Target: a shear modulus of 106.6 GPa ± 3.0 GPa for ScN (rock salt). Setting varied: share of Sc replaced by In. Method: PET-OMAD-S in UPET. Runs are available only at 0, 25, 50, 75 and 100 %.

The search starts at 50 %, where the value is 116.5 GPa. The result is above the target. To learn the direction, a run at 25 % follows, which gives 136.8 GPa. The step went the wrong way. At 100 %, on the other side, the result is 99.7 GPa. A linear estimate from the last two runs puts the target near 86 %. The closest setting available is 75 %, and it yields 107.9 GPa. Result: 75 %, with 107.9 GPa, meets the target of 106.6 GPa.